**Data on FeNiPd (Imm2): net spin moment per atom versus thickness of a film with (010) faces**

Calculations with LDA in Quantum ESPRESSO were used to determine at which thickness of a film with (010) faces the net spin moment per atom of FeNiPd (Imm2) comes to 1.316 μB, within 0.005 μB. The crystal structures used here had been relaxed beforehand with PBEsol. Runs are available at 3.5, 5.3, 7 and 8.8 Å and at no other settings, which means the setting in question can only be one of these.

At 5.3 Å, the first value obtained is 1.367 μB. As the result is too high and the direction of change is not yet known, the next run is placed at 3.5 Å, which yields 1.414 μB. That step led in the wrong direction, and a run on the opposite side, at 8.8 Å, yields 1.313 μB. This lies within the tolerance, so the search ends here after three runs.